### A search over biaxial strain in the (100) plane for a chosen strain normal to the plane of Si4Ge (Cm)

The aim was to find the biaxial strain in the (100) plane at which the strain normal to the plane of Si4Ge (Cm) reached -0.23 %, within 0.05 %. This was done with PBE calculations in GPAW 26.7.0. Only the settings -1, -0.5, +0.5 and +1 % were available for the runs.

Starting at -1 %, the first result was 0.51 %. The result up to this point had been too high. As a crystal that is stretched in a plane usually gets thinner across it, -0.5 % lay on the side that should correct this, and it gave 0.25 %. Drawing a straight line through the last two results placed the target near +0.42 %. The closest setting available was +0.5 %, and it gave -0.24 %. That value was close enough to -0.23 %, and no further runs were made. In total the search took three runs.